The surface energy of films with (11-20) faces and the search for a specified value

Among 16 films with (11-20) faces, one with a surface energy within 0.08 J/m² of 1.19 J/m² is sought. Calculations are performed with SevenNet-l3i5+D3(BJ) in SevenNet 0.13.0 for a single candidate at a time. The mean nearest-neighbour distance of each candidate is known from earlier calculations and is listed below.

| candidate | crystal structure | film | mean nearest-neighbour distance (Å) |
|---|---|---|---|
| Al2In3As3P2(11-20) | R3m | 4.1 Å | 2.46 |
| RbSbF6(11-20) | R-3 | 7.7 Å | 2.03 |
| GaAlAs2(11-20) | P3m1 | 8.0 Å | 2.44 |
| AlInCdO4(11-20) | R3m | 5.0 Å | 1.96 |
| ScAlO3(11-20) | R3m | 11.2 Å | 1.88 |
| KBiS2(11-20) | R-3m | 10.2 Å | 2.81 |
| In3SbAs2(11-20) | P3m1 | 6.6 Å | 2.69 |
| LiTaO3(11-20) | R3c | 10.3 Å | 1.91 |
| WN2(11-20) | P-6m2 | 7.2 Å | 1.59 |
| GdY2N3(11-20) | P-3m1 | 5.2 Å | 2.35 |
| Zn4Se3S(11-20) | R3m | 9.8 Å | 2.38 |
| CdAs2O6(11-20) | P-31m | 9.8 Å | 1.86 |
| MgZnSe2(11-20) | R3m | 10.2 Å | 2.46 |
| Zn3CdO4(11-20) | P3m1 | 6.7 Å | 1.96 |
| Al2O3(11-20) | R-3 | 7.2 Å | 1.81 |
| GaInS3(11-20) | R3c | 9.5 Å | 2.33 |

Among films with (11-20) faces, a larger mean nearest-neighbour distance has in earlier results mostly gone with a lower surface energy, and the selection is guided accordingly.

RbSbF6(11-20) is calculated first. Its surface energy is 0.19 J/m². This is too low, so a crystal with a smaller mean nearest-neighbour distance is taken next. The choice is WN2(11-20), with a mean nearest-neighbour distance of 1.59 Å, and it gives 2.92 J/m². A linear estimate from the last two results places the target near a mean nearest-neighbour distance of 1.87 Å. The nearest remaining candidate is ScAlO3(11-20), with 1.88 Å, which yields 1.64 J/m². The value is above the target. A larger mean nearest-neighbour distance is therefore sought, and AlInCdO4(11-20) (1.96 Å) is calculated next, giving 1.22 J/m². This crystal therefore meets the target of 1.19 J/m², and the search concludes after four runs.